Finding the pressure that gives VB2 (P6/mmm) a wanted lattice parameter c

The question is which pressure gives VB2 (P6/mmm) a lattice parameter c of 2.93 Å, to within 0.01 Å, and it is answered by PBEsol calculations in the unnamed code. Calculations are available only at 0, 5, 10 and 15 GPa, so the answer has to be chosen from among these settings.

We begin at 0 GPa and obtain 2.99 Å. The result up to now is too high. It is known that pressure usually shortens the lattice parameters, so the setting should be changed in that sense, and we therefore try 10 GPa, obtaining 2.95 Å.

A linear estimate based on the last two runs gives about 15.0 GPa. The nearest possible setting, 15 GPa, yields 2.93 Å. The result agrees with 2.93 Å to within the tolerance, and no further runs are needed.